# A crystal with a given band gap among crystals that contain sodium

Goal: a band gap of 4.29 eV, within 0.10 eV, among 8 crystals that contain sodium. Candidates are calculated singly with rVV10 in the unnamed code. Known values of the mean atomic mass for the candidates are listed here.

| candidate | structure | mean atomic mass (u) |
|---|---|---|
| NaInS | Pma2 | 56.6 |
| NaCNO | Cm | 16.3 |
| Na2ReCl6 | R-3 | 49.4 |
| NaCa2OsO6 | Fm-3m | 38.9 |
| Na2C2SN2O | Pm | 18.3 |
| Na2TeO3 | Pma2 | 36.9 |
| NaSbTeS | Pmm2 | 76.1 |
| NaHgB2C2 | P-3m1 | 44.9 |

The choice of candidate rests on a trend from earlier results for crystals that contain sodium. Those with a higher mean atomic mass mostly show a smaller band gap.

For the first candidate, Na2C2SN2O, the result is 3.49 eV.

This is too low, so the next candidate has a lower mean atomic mass: NaCNO, at 16.3 u. It gives 4.25 eV.

The match is within the tolerance, so the search over crystals is complete.